There are 11 crystals of three elements to choose from. We want one whose volume per atom is 19.798 Å³, within 0.600 Å³, and we calculate one candidate at a time with revPBE in GPAW. The mean atomic mass is already known for every candidate. It is listed below.

| candidate | structure | mean atomic mass (u) |
|---|---|---|
| BPO4 | I-4 | 18 |
| Al3GaSb4 | P-43m | 80 |
| NaNbO3 | Amm2 | 33 |
| LaAl3Au | I4mm | 83 |
| FeAuSe2 | R3m | 103 |
| ZnAl2S4 | spinel | 35 |
| Zr4Cu3Ir | P4/mmm | 93 |
| GePb3C2 | I-4m2 | 120 |
| Al2SbAs | P-4m2 | 63 |
| Al2InN3 | I-4m2 | 35 |
| Ni2CuSn | F-43m | 75 |

A trend from earlier results guides the choice. Among crystals of three elements, those whose mean atomic mass is higher mostly have a volume per atom that is larger.

Our first calculation is for FeAuSe2. The volume per atom is 24.992 Å³. The value is above the target. We therefore choose Ni2CuSn, which has a lower mean atomic mass of 75 u, and obtain 13.761 Å³. Drawing a straight line through the last two results, we expect the target near a mean atomic mass of 90 u. The closest remaining candidate is Zr4Cu3Ir at 93 u, and it gives 17.912 Å³. In all, three runs were made, and none produced the crystal we were after. The rule that steered the search, read together with these results, places the wanted mean atomic mass between 93 u and 103 u. No untried candidate has a value there. The closest was Zr4Cu3Ir, at 17.912 Å³.